### Screening of crystals of space group R3m for a target elastic constant C12

Sought: which of 10 crystals of space group R3m has an elastic constant C12 of 158.04 GPa, within 4.00 GPa. The elastic constant C12 is calculated with MACE-MPA-0+D3(BJ) in MACE, one candidate at a time.

Known formation energy of the candidates, from previous calculations:

| candidate | formation energy (eV/atom) |
|---|---|
| Al5Sb2As3 | −0.259 |
| Y2ScInN4 | −1.397 |
| ZnSnO3 | −1.610 |
| MgZn4Te5 | −0.459 |
| ZnHgTeSe | −0.275 |
| ScAgPt3O8 | −1.122 |
| MgGeN2 | −0.545 |
| Mg2Pb3SeS4 | −0.928 |
| AlAgPt3O8 | −0.930 |
| In5SbAs2P2 | −0.128 |

Previous results for crystals of space group R3m indicate that a higher formation energy mostly comes with a lower elastic constant C12. Candidates were chosen with this in mind.

The search starts with MgGeN2, for which an elastic constant C12 of 79.23 GPa is obtained.

Too low. Next comes Y2ScInN4, whose formation energy is lower (−1.397 eV/atom). Result: 105.37 GPa.

The result is too low, so a crystal with a lower formation energy is taken next: ZnSnO3, with −1.610 eV/atom. It gives 156.23 GPa.

This crystal matches the target, so the search is stopped. Total: three runs.